# Picking a crystal with a given minimum direct gap from crystals of space group P-6m2

We are looking for a crystal among 12 crystals of space group P-6m2 with a minimum direct gap of 6.14 eV, give or take 0.20 eV. Each candidate is calculated in turn with r2SCAN0 in VASP. The structures used here come from an earlier relaxation with PBEsol. For each candidate the mean atomic mass is already available:

```
candidate  mean atomic mass (u)
K2ZnCdSb2                  83.3
K6CuAuO2                   52.7
K2ZnCdAs2                  67.6
Sc2GaInO6                  37.0
KPb2PCl2                   92.6
Rb6CuAuO2                  80.5
Sc2AlInO6                  32.8
Sc2AlBiO6                  42.2
Y2GaInO6                   45.8
Cs6CuAuO2                 109.0
Al2GaInO6                  33.5
YSc2AlO6                   30.2
```

For crystals of space group P-6m2, earlier results suggest that the mean atomic mass and the minimum direct gap tend to move in opposite directions: a higher mean atomic mass mostly means a smaller minimum direct gap. That guides which candidate to try.

The first candidate, Cs6CuAuO2, gives 3.36 eV. Too low, so the next candidate should have a lower mean atomic mass. We take K2ZnCdAs2 (67.6 u) and get 1.34 eV. The result for K2ZnCdAs2 moved away from the target, against the rule of thumb, so the mean atomic mass is not all that counts here. We carry on with the search. To bring the value up, we choose a crystal with a lower mean atomic mass, namely Sc2AlInO6 (32.8 u). The result is 5.44 eV. That is too low, so we pick a crystal with a lower mean atomic mass next: YSc2AlO6, whose mean atomic mass is 30.2 u. It gives 6.20 eV. The result falls inside the tolerance, so this crystal is the one we were after.